Which of the crystals that contain sulfur has the wanted formation energy?

In this exercise we search among 11 crystals that contain sulfur for one whose formation energy is -0.5466 eV/atom within 0.0400 eV/atom. Each candidate is calculated in turn with PET-OMAD-S in UPET 0.3.1.

The mean atomic mass is already known for every candidate and is listed in the table below.

| candidate | mean atomic mass (u) |
|---|---|
| Ti3SiS8 (R-3m) | 36 |
| BeCdSeS (R3m) | 58 |
| CdHgS2 (Cm) | 94 |
| Pb5SeS4 (I4/mmm) | 124 |
| ZnSn2S3 (P-3m1) | 66 |
| HgBiS2 (P3m1) | 118 |
| SrCa4S5 (R-3m) | 41 |
| Zn4Cd6Te3SeS6 (P1) | 80 |
| Na8Se3S (Pm-3m) | 38 |
| K3Li5S4 (P-43m) | 23 |
| Hg5Se4S (I-4m2) | 135 |

For crystals that contain sulfur, earlier results indicate that mean atomic mass and formation energy mostly rise together: those with a higher mean atomic mass tend to have a higher formation energy. We let this steer the search.

For Ti3SiS8, our first candidate, the result is -1.1311 eV/atom.

That falls short, so we pick a candidate with a higher mean atomic mass, namely Zn4Cd6Te3SeS6 (80 u), which yields -0.5730 eV/atom.

We have therefore found the crystal we were looking for, after two runs in total.